One at a time, candidates from 12 crystals that contain chromium are calculated with LAK in VASP 6.6.1 until one shows a density of 5.739 g/cm³, within 0.200 g/cm³.

The following table gives the known mean atomic mass of every candidate.

| candidate | structure | mean atomic mass (u) |
|---|---|---|
| NbCr2MoN2 | P4mm | 53.48 |
| HfCr2N3 | I4/mmm | 54.08 |
| CrMo3 | Fm-3m | 84.96 |
| MgCr2S4 | spinel | 36.65 |
| Cr2In | I4/mmm | 72.94 |
| Cr6HgGe | Pm-3 | 73.15 |
| Cr2Ga | I4/mmm | 57.91 |
| Cr3GaN | Pm-3m | 47.94 |
| CrMo | CsCl type | 73.97 |
| Cr2Al | I4/mmm | 43.66 |
| CrSeO6 | P4/mmm | 28.37 |
| RbKCrF6 | F-43m | 32.28 |

Since earlier results for crystals that contain chromium mostly pair a higher mean atomic mass with a higher density, the candidates are chosen accordingly.

For RbKCrF6, the first candidate, the calculated density is 3.469 g/cm³.

The result is too low. The next candidate therefore has a higher mean atomic mass: NbCr2MoN2, at 53.48 u, which gives 7.853 g/cm³.

A linear estimate from the last two results places the target near a mean atomic mass of 43.26 u. The closest remaining candidate is Cr2Al, at 43.66 u, which yields 5.708 g/cm³.

This crystal is therefore the one sought, and the search ends.